## Screening crystals of four elements for a target maximum zone-centre phonon frequency without LO shift

This memo reports a search among 10 crystals of four elements for one with a maximum zone-centre phonon frequency without LO shift of 1424.39 cm⁻¹, to within 30.00 cm⁻¹. Candidates are calculated one after another with r2SCAN using the unnamed code.

The table below lists the mean nearest-neighbour distance of each candidate, taken from earlier calculations.

| candidate | structure | mean nearest-neighbour distance (Å) |
|---|---|---|
| Cs2BiSbO4 | C2 | 2.2662 |
| Ba2ScRuO6 | Fm-3m | 2.1617 |
| Ba2HfTiO6 | P4/mmm | 2.1769 |
| CaCdC2O6 | R-3 | 1.4946 |
| ScZnGaO4 | R3m | 1.9640 |
| K2TaNbO6 | P4/mmm | 2.1607 |
| CaZnC2O6 | R-3 | 1.4751 |
| GdBi2ClO4 | P4/mmm | 2.3983 |
| InGaZnO4 | R3m | 1.9811 |
| Sc2AlGaN4 | I-4 | 1.9630 |

Within crystals of four elements, the mean nearest-neighbour distance and the maximum zone-centre phonon frequency without LO shift have tended to move in opposite directions: those with a larger mean nearest-neighbour distance mostly have a lower maximum zone-centre phonon frequency without LO shift. This informs the choice.

1. A first calculation for K2TaNbO6 returns 826.72 cm⁻¹.
2. The value is below target. A smaller mean nearest-neighbour distance should help, so CaCdC2O6 (mean nearest-neighbour distance 1.4946 Å) was run next and gives 1422.89 cm⁻¹.

Target of 1424.39 cm⁻¹ met. This crystal is the one the search was after.